### Searching crystals that contain oxygen for a target minimum direct gap

The task is to find, among 12 crystals that contain oxygen, one with a minimum direct gap of 1.26 eV (within 0.20 eV). Candidates are calculated one by one using r2SCAN-L in VASP.

The mean atomic mass of each candidate is known in advance and listed here.

| candidate | structure | mean atomic mass (u) |
|---|---|---|
| CO2 | P4_12_12 | 14.67 |
| AsNO | I2_12_12_1 | 34.98 |
| LiAlC2O6 | R-3 | 15.39 |
| Li3VO4 | I-42m | 16.97 |
| WO3 | P4/ncc | 57.96 |
| CaZnO2 | P-4m2 | 34.36 |
| MgSc2O4 | R3m | 25.46 |
| Li3BiO4 | I-42m | 36.72 |
| CsAlC2O6 | R-3 | 27.99 |
| RbAlC2O6 | R-3 | 23.25 |
| SrSnO3 | cubic perovskite | 50.87 |
| GeO2 | P4_12_12 | 34.88 |

In earlier results for crystals that contain oxygen, the minimum direct gap was mostly smaller where the mean atomic mass was higher. This helps decide which candidate to try.

The search opens with CO2, whose minimum direct gap is 7.00 eV. The result is too high. We move to WO3, whose mean atomic mass is higher at 57.96 u, and get 1.26 eV. That fits the target of 1.26 eV. The crystal is found after two runs.